### Finding the share of Sc replaced by Pb that gives ScS (rock salt) a chosen transverse speed of sound

Problem: find the share of Sc replaced by Pb for which the calculated transverse speed of sound of ScS (rock salt) lies within 0.10 km/s of 3.98 km/s. Method: PET-OMAD-S, in UPET 0.3.1. Only the following settings are available for runs: 0, 25, 75 and 100 %.

The first run, at 75 %, gives 1.90 km/s. The first value lies below the target. To learn which way to move, we add a run at 25 %, giving 2.74 km/s. The change was in the right direction but too small. Going further, to 0 %, we find 3.94 km/s. This result is close enough to the target of 3.98 km/s, and we stop here after three runs.